# Matching a wanted maximum atomic spin moment within crystals of space group I-4m2 that contain arsenic

Among 13 crystals of space group I-4m2 that contain arsenic, I looked for one with a maximum atomic spin moment of 0.53 μB, within 0.10 μB. I calculated the maximum atomic spin moment with PBEsol in GPAW, one candidate at a time.

For reference, this table shows the density of states near the Fermi level of each candidate from earlier calculations.

```
candidate  DOS within 0.2 eV of the Fermi level (states/eV per atom)
SrMnAgAs2                                                       0.28
RbMn2AsSe                                                       0.59
BaCoPtAs2                                                       0.71
BaCoNiAs2                                                       0.95
CaMnFeAs2                                                       0.64
BaNbMnAs2                                                       0.50
SrMnNiAs2                                                       0.61
CaCoNiAs2                                                       0.77
SrMnAuAs2                                                       0.27
SrMnCuAs2                                                       0.41
SrLiMnAs2                                                       0.35
RbZrFeAs2                                                       0.52
SrVNiAs2                                                        0.50
```

Earlier results show that, among crystals of space group I-4m2 that contain arsenic, a higher density of states near the Fermi level mostly goes with a smaller maximum atomic spin moment. This guided which candidate I tried next.

The search began with CaCoNiAs2, which gave a maximum atomic spin moment of 0.65 μB. The result was above the target, so the next run was BaCoNiAs2, with its higher density of states near the Fermi level of 0.95 states/eV per atom. It gave 0.59 μB. The value is close enough to 0.53 μB, so this crystal is the one I wanted, found after two runs.